**Finding the pressure at which Sb2TeS2 (I4/mmm) has the wanted lattice parameter c**

Using SevenNet-0 in SevenNet, we search for the pressure that brings the lattice parameter c of Sb2TeS2 (I4/mmm) to 12.900 Å, accepting any result within 0.010 Å. The calculations can be done at 0, 1, 2 and 3 GPa and at no other settings.

The search begins at 3 GPa, with a result of 12.823 Å. Our current value was too low. Physics helps here: pressure usually shortens the lattice parameters. That fixes the side of the next setting, 1 GPa, and the run there gave 12.987 Å.

The last two runs define a straight line that crosses the target at about 2.1 GPa. At 2 GPa, the closest setting we can use, the result is 12.903 Å. The value is within the tolerance, and we stopped the search at this point, after three runs in total.